Finding a given transverse speed of sound among crystals of three elements

Candidates: 13 crystals of three elements. Target transverse speed of sound 3.565 km/s ± 0.100 km/s. One calculation per candidate, PBE+D4, CP2K. From earlier calculations, volume per atom is already available for each candidate:

\begin{tabular}{lr}
\hline
candidate & volume per atom (Å³) \\
\hline
Al2PN (Pmc2\_1) & 14.624 \\
ZnHgS2 (P-4m2) & 22.619 \\
Li4SeS (R-3m) & 16.444 \\
In3SbP2 (P3m1) & 28.761 \\
Cd4Se3S (P-43m) & 28.117 \\
GaBP2 (R3m) & 15.605 \\
In3AsP2 (I-4m2) & 26.744 \\
Al2SbAs (P3m1) & 25.957 \\
Zn2SeS (P-4m2) & 21.177 \\
Al2AsP (R3m) & 21.499 \\
Al3AsP2 (I-4m2) & 21.106 \\
BaLiCl3 (cubic perovskite) & 22.858 \\
In3AsP2 (Imm2) & 26.735 \\
\hline
\end{tabular}

The choice of candidates relies on earlier results for crystals of three elements, in which a larger volume per atom has mostly come with a lower transverse speed of sound.

Began with GaBP2, which gives 4.697 km/s. Above target. The next candidate, Zn2SeS, has a larger volume per atom of 21.177 Å³ and returns 2.516 km/s. Below target, so smaller volume per atom next: Li4SeS, volume per atom 16.444 Å³, gives 3.612 km/s. This crystal fits. No further candidates checked.